# Which of the crystals of three elements has the wanted effective hole mass?

We looked for a crystal among 14 crystals of three elements whose effective hole mass is 0.9 mₑ, with a tolerance of 0.1 mₑ. Each candidate was calculated in turn with r2SCAN in VASP. Before these calculations, the crystal structures had been relaxed with PBEsol. Here are the band gaps of all the candidates, as found in earlier calculations.

```json
[
  {"candidate": "Si3SnO8 (Immm)", "band gap (eV)": 4.388},
  {"candidate": "NaCrO2 (C2/m)", "band gap (eV)": 2.620},
  {"candidate": "CdPbSe2 (Pmn2_1)", "band gap (eV)": 0.970},
  {"candidate": "AlInS3 (P6_3/mmc)", "band gap (eV)": 1.814},
  {"candidate": "Sc5InN6 (P2/m)", "band gap (eV)": 0.900},
  {"candidate": "AlIn2N3 (Cm)", "band gap (eV)": 0.950},
  {"candidate": "TiSi2O6 (C2)", "band gap (eV)": 4.761},
  {"candidate": "YAuTe2 (P3m1)", "band gap (eV)": 0.363},
  {"candidate": "Si8GeSn (P1)", "band gap (eV)": 0.736},
  {"candidate": "MgNi2O3 (P-3m1)", "band gap (eV)": 1.815},
  {"candidate": "In2PBr (Pmn2_1)", "band gap (eV)": 1.172},
  {"candidate": "MgCd4O5 (I-4m2)", "band gap (eV)": 0.471},
  {"candidate": "Ga3AlAs4 (R3m)", "band gap (eV)": 1.156},
  {"candidate": "ZrGeO4 (R-3m)", "band gap (eV)": 2.173}
]
```

Our choice was guided by earlier results for crystals of three elements, where those with a larger band gap mostly also have a larger effective hole mass.

For YAuTe2, our first candidate, we get an effective hole mass of 0.1 mₑ.

This is too low, so next we tried a crystal with a larger band gap: AlInS3, whose band gap is 1.814 eV. It gives 0.9 mₑ.

This crystal fits the target of 0.9 mₑ, and the search ends after two runs.